InGaZnO4 (R3m): which biaxial strain in the (11-20) plane gives a density of 6.52 g/cm³, to within 0.02 g/cm³? Calculations with PBEsol in VASP 6.6.1 should answer this. The available settings are -3, -1.5, 0, +1.5 and +3 %. No runs are possible between or beyond them.

Starting at +3 % gives 6.17 g/cm³.

The result is too low, and stretching a crystal usually lowers its density. Moved to +1.5 % accordingly, which gives 6.27 g/cm³.

Moving on in the same direction to -1.5 %, since the last step fell short, gives 6.45 g/cm³.

Drawing a straight line through the last two points puts the target near -2.7 %. The closest setting on offer is -3 %. Result: 6.53 g/cm³.

Inside the tolerance, so search finished. Total: four runs.